## Screening crystals with the rock-salt structure for a chosen lattice parameter a

The question is which of 14 crystals with the rock-salt structure has a lattice parameter a of 4.8273 Å. A tolerance of 0.1000 Å is allowed. Each candidate is calculated one at a time with LDA in CP2K 2026.2. The table below lists the known mean atomic mass of each candidate.

\begin{tabular}{lr}
\hline
candidate & mean atomic mass (u) \\
\hline
FeTe & 91.7 \\
NiSe & 68.8 \\
VS & 41.5 \\
SiC & 20.0 \\
ZnSe & 72.2 \\
TlI & 165.6 \\
SnSb & 120.2 \\
CuO & 39.8 \\
ZnTe & 96.5 \\
LaSb & 130.3 \\
MnAs & 64.9 \\
CsBr & 106.4 \\
TiC & 29.9 \\
PbSe & 143.1 \\
\hline
\end{tabular}

For crystals with the rock-salt structure, mean atomic masses and lattice parameters a mostly rise together in earlier results. So a higher mean atomic mass points to a larger lattice parameter a. The choice follows this rule.

The search begins with CsBr. It gives 7.0638 Å. The result lies above the target. So we move to a lower mean atomic mass. SiC, with 20.0 u, gives 3.9975 Å. The linear estimate from the last two results is a mean atomic mass of about 43.4 u. The closest remaining candidate is VS, with 41.5 u. Its result is 4.7564 Å. This crystal meets the target of 4.8273 Å. The search stops here.